The question is at which biaxial strain in the (11-20) plane the density of NaNO3 (R-3c) reaches 2.239 g/cm³, within 0.005 g/cm³. Calculations with PET-OMAD-S in UPET answer it. Runs are available only at the following settings: -1.5, -0.75, 0, +0.75 and +1.5 %.

The search starts at 0 %. The value there is 2.261 g/cm³. The result up to now is too high. The relevant fact is that stretching a crystal usually lowers its density. This points toward +1.5 %. At +1.5 % the value is 2.215 g/cm³.

The last two runs define a straight line. It meets the target at about +0.72 %. At +0.75 %, the nearest setting, the value is 2.238 g/cm³. This value counts as a match for the target of 2.239 g/cm³. The search ends here.